## Pressure required for a given density of TiPtTe4 (P2/m)

At what pressure does TiPtTe4 (P2/m) have a density of 8.26 g/cm³, within 0.01 g/cm³? Calculations with LDA in SIESTA answer this. The data cover the settings 0, 0.5, 1 and 1.5 GPa and no others.

A first calculation at 0 GPa returns 8.19 g/cm³.
The value so far is too low. Since pressure raises the density, the next setting is 1 GPa, on the side this points to. It gives 8.34 g/cm³.
On a straight line through the previous two results the target falls at about 0.47 GPa. Running at 0.5 GPa, the nearest setting, gives 8.26 g/cm³.
The search is complete after three runs, since the result lies within the tolerance.